The task is to find out at which pressure the minimum direct gap of Hf3TiO8 (P2/m) equals 3.687 eV, within 0.005 eV, using calculations with r2SCANh in VASP 6.6.1. A different method, r2SCAN, was used earlier to relax the crystal structures. For this question, the runs are limited to 0, 1.5, 3 and 6 GPa. Other settings cannot be computed here.

We start at 0 GPa and get 3.632 eV. Here is what we know so far: the first run used the end of the range, and its value is too low. The remaining settings all lie on one side of it. Trying 1.5 GPa next, we get 3.659 eV. Following a straight line through the last two runs, the target should be at about 3.1 GPa. So we try 3 GPa, the nearest available setting, and get 3.685 eV. That is close enough to the target of 3.687 eV, so the search stops here after three runs.